Among 14 crystals that contain lead, the aim is to find a crystal with a band gap of 2.7 eV, within 0.1 eV. Each candidate is calculated in turn, using HSE06 in PySCF. The geometries entering the workflow had already been relaxed using PBEsol, not the method of the property calculations.

The table below gives the mean atomic mass of each candidate, which is available before the search begins.

| candidate | mean atomic mass (u) |
|---|---|
| CdPbTeSe (P3m1) | 131.55 |
| PbTiO3 (Amm2) | 60.61 |
| ZrGePb2N4 (Cm) | 79.29 |
| Pb4Se3S (P4/mmm) | 137.22 |
| SnPbO3 (cubic perovskite) | 74.78 |
| PbTiO3 (R3m) | 60.61 |
| CdPbSeS (R3m) | 107.66 |
| Pb4TeSeS2 (C2/m) | 137.44 |
| SiPbS4 (I-4) | 60.59 |
| Zn2Pb2Te3S (Pm) | 120.00 |
| HgPbSe2 (P3m1) | 141.43 |
| K2GePbO4 (C2) | 52.75 |
| HgPbSeS (P3m1) | 129.71 |
| Pb2TeSe (P-4m2) | 155.24 |

Earlier results for crystals that contain lead indicate that a higher mean atomic mass mostly goes with a smaller band gap, and the workflow uses this to choose among the candidates. Starting the search, HgPbSe2 is calculated first and gives 0.8 eV. This is too low, so the next candidate should have a lower mean atomic mass. The choice is ZrGePb2N4, whose mean atomic mass is 79.29 u, and it gives 2.4 eV. Since the result lies below the target, a crystal with a lower mean atomic mass is taken next: PbTiO3 (Amm2), at 60.61 u, which gives 3.0 eV. A straight line through the last two results puts the target at a mean atomic mass of about 69.95 u. Of the remaining candidates, SnPbO3 comes closest with 74.78 u, and it gives 2.7 eV. This crystal is therefore the one the search was looking for, and the search ends after four runs.